This search looks among 12 crystals that contain indium for a Debye temperature of 233.21 K within 20.00 K. Each candidate is calculated in turn with PET-OMAD-S in UPET.

Listed here is mean nearest-neighbour distance for the candidates, as found in earlier calculations.

| candidate | structure | mean nearest-neighbour distance (Å) |
|---|---|---|
| AlGaIn4AsP5 | Cm | 2.4685 |
| TaInO4 | P2/c | 1.9652 |
| YSc2In2N5 | R3m | 2.2890 |
| InAlN2 | P4/nmm | 2.0442 |
| ScIn2N3 | P-3m1 | 2.2829 |
| In4SbP3 | R3m | 2.5739 |
| GaInO2 | R-3m | 2.0688 |
| Sc3InN4 | Pm-3m | 2.2591 |
| AlGaIn4P6 | Cm | 2.4596 |
| LiIn2BiSeS | Imm2 | 2.5742 |
| In5AsP4 | Cm | 2.5535 |
| AlIn2As2N | Cm | 2.1838 |

Guiding the choice is a rule from earlier results for crystals that contain indium: as mean nearest-neighbour distance rises, Debye temperature mostly falls. For the first candidate, AlGaIn4AsP5, the Debye temperature comes out at 309.91 K. Too high. Next is In5AsP4, whose mean nearest-neighbour distance of 2.5535 Å is larger, with a result of 277.83 K. Since the result is too high, LiIn2BiSeS is chosen next for its larger mean nearest-neighbour distance of 2.5742 Å, and it gives 158.66 K. The value lies below the target. A candidate with a smaller mean nearest-neighbour distance is needed. In4SbP3, at 2.5739 Å, gives 232.07 K. Here the result is within the tolerance around the target 233.21 K, so this is the crystal sought.